Search among 10 ruthenium-doped crystals for a substitution energy of 7.81 eV, tolerance 0.30 eV. Each candidate run separately with PBEsol in the unnamed plane-wave code.

The table lists the distance to the site's neighbours for each candidate. These values come from earlier calculations.

```
candidate   crystal structure                             defect  mean distance to neighbours (Å)
ZnTe              zinc blende         Ru-doped, cell of 32 atoms                            2.566
LaNbO4                 I4_1/a         Ru-doped, cell of 48 atoms                            1.830
Fe2B                   I4/mcm         Ru-doped, cell of 24 atoms                            2.494
Zr2AuIrSn2                R3m         Ru-doped, cell of 24 atoms                            2.705
TiBr3                       –  Ru-doped, sheet, cell of 32 atoms                            2.497
VIr3               Cu3Au type         Ru-doped, cell of 32 atoms                            2.672
SrTiO3                 I4/mcm         Ru-doped, cell of 40 atoms                            1.960
ThIr3B2                P6/mmm         Ru-doped, cell of 36 atoms                            2.241
InAs              zinc blende         Ru-doped, cell of 32 atoms                            2.357
BaIn9Ir2               P6/mmm         Ru-doped, cell of 24 atoms                            2.761
```

We pick using a trend seen before in ruthenium-doped crystals. Those with a larger distance to the site's neighbours mostly have a lower substitution energy. The trend is not assumed beyond ruthenium-doped crystals.

1. Ru-doped Zr2AuIrSn2 first. Result: 1.38 eV.
2. This is below the target, so a crystal with a smaller distance to the site's neighbours is next: Ru-doped LaNbO4, with 1.830 Å. It gives 7.83 eV.

The crystal we looked for is found. The search ends.